We look for a crystal with a Fermi velocity of 5.14 ×10⁵ m/s, allowing 0.10 ×10⁵ m/s. There are 10 candidates, all crystals that contain molybdenum. The calculations use LDA in PySCF, one candidate at a time. Before these calculations, the structures were relaxed with r2SCAN.

For every candidate, the mean atomic mass is already available:

```
candidate         mean atomic mass (u)
MoB2 (P6/mmm)                       39
AlPt2Mo (Pmm2)                     128
WMo (CsCl type)                    140
Pt2WMo (P4/mmm)                    167
Ru2WMo (P4/mmm)                    120
Rh2WMo (P4/mmm)                    121
WMo2 (CdI2 type)                   125
Pt2WMo (Pmm2)                      167
TaPt2Mo (Pmm2)                     167
NbPt2Mo (Pmm2)                     145
```

Earlier results for crystals that contain molybdenum show that a higher mean atomic mass mostly goes with a lower Fermi velocity. We use this to choose.

1. The first candidate is Ru2WMo. Its Fermi velocity comes out as 5.32 ×10⁵ m/s.
2. This is too high, so we need a higher mean atomic mass. WMo2 has 125 u. Its result is 7.59 ×10⁵ m/s.
3. This is further from the target, not closer. So the mean atomic mass is not the only factor. We go on with the search after WMo2. Being too high, the value points to a higher mean atomic mass. Accordingly, Pt2WMo (P4/mmm) (167 u) is calculated next, giving 4.18 ×10⁵ m/s.
4. Linear estimate for the mean atomic mass: about 155 u. Nearest remaining candidate: NbPt2Mo, with 145 u. Result: 5.07 ×10⁵ m/s.

This is the crystal we were looking for.